Target: an electron affinity of 4.23 eV ± 0.05 eV. Candidates: 12 films that contain arsenic. Method: LDA, CP2K 2026.2, one candidate per run. The crystal structures had been relaxed beforehand with PBEsol.

Values of band gap from earlier calculations are given for all candidates in the table below.

| candidate | crystal structure | film | band gap (eV) |
|---|---|---|---|
| Ga2AsN(11-20) | R3m | 3.6 Å | 2.03 |
| In5SbAs4(11-20) | R3m | 6.6 Å | 0.32 |
| AlIn2Sb2As(11-20) | P3m1 | 11.1 Å | 0.68 |
| Na3AsS4(001) | I-43m | 14.0 Å | 1.49 |
| Ga5SbAs2P2(010) | Cm | 4.0 Å | 1.50 |
| AlGa2SbAs2(11-20) | P3m1 | 4.1 Å | 1.51 |
| Al4InAs2P3(100) | Imm2 | 6.0 Å | 0.23 |
| AlGaInAs3(010) | Imm2 | 8.2 Å | 0.97 |
| GaIn2As2P(11-20) | P3m1 | 4.2 Å | 1.57 |
| AlGa2In2As5(11-20) | R3m | 8.3 Å | 1.03 |
| PbSbAsO6(11-20) | P312 | 5.1 Å | 2.66 |
| AlGa2As2P(11-20) | P3m1 | 5.9 Å | 0.25 |

Earlier work on films that contain arsenic shows that a larger band gap is mostly found together with a smaller electron affinity, and this is used to direct the search.

AlGa2In2As5(11-20) is calculated first, giving an electron affinity of 4.06 eV.

Below target. Next: AlIn2Sb2As(11-20), smaller band gap (0.68 eV). Result: 4.23 eV.

This crystal meets the target of 4.23 eV, which concludes the search after two runs.